Goal: a volume per atom of 19.15 Å³ ± 0.04 Å³ for Ta2O5 (C2/m), by varying the biaxial strain in the (100) plane. Calculations: PET-OMat-S, UPET. The search is restricted to the settings -1, 0, +1 and +2 %.

Start at 0 %, which gives 18.64 Å³. Because stretching a crystal usually gives it more volume, a value that is too low calls for +1 %. Result: 18.90 Å³. A linear estimate puts the target at about +2.0 %, so +2 % is next and gives 19.16 Å³. This matches 19.15 Å³ within the tolerance. The search ends after three runs.